## Finding the biaxial strain in the (0001) plane that gives WMoSe4 (P-6m2) a chosen volume per atom

The task is to find the biaxial strain in the (0001) plane at which WMoSe4 (P-6m2) has a volume per atom of 21.2 Å³. A deviation of 0.1 Å³ is allowed. Each run uses PET-MAD-S 1.6+D3(BJ) in UPET 0.3.1. Settings in between cannot be run. The allowed settings are -1, 0, +1 and +2 %.

A first run at 0 % gives 20.8 Å³. Our value is too low. It is known that stretching a crystal usually gives it more volume. This points to +1 % as the next setting. With +1 %, the value is 21.1 Å³. This value is close enough to the target. No further runs are needed.